To find the biaxial strain in the (100) plane that gives VOF3 (Pnc2) a density of 3.028 g/cm³ (within 0.008 g/cm³), I ran VASP with PBE+D3(BJ) at several settings. The calculations can only be done at -1.5, -0.75, 0, +0.75 and +1.5 %, so those are the values to pick from.

The first run, at 0 %, gave 2.982 g/cm³. We are too low at this point. It is known that stretching a crystal usually lowers its density. That points to -0.75 %, which gives 3.023 g/cm³. This lies within the tolerance of the target. The search took two runs.